Choosing the pressure at which Rb2SnBr6 (Fm-3m) attains a required density

We want the pressure at which Rb2SnBr6 (Fm-3m) has a density of 4.69 g/cm³, within 0.03 g/cm³. To find it, runs are made with LAK in VASP. Calculations can be run only at the following settings: 0, 1, 2, 3 and 4 GPa.

The first run, at 4 GPa, gives 4.79 g/cm³. As things stand the result is too high. We know that pressure raises the density, and this points towards 3 GPa. That setting gives 4.67 g/cm³. Since this is close enough to 4.69 g/cm³, the search ends at this point.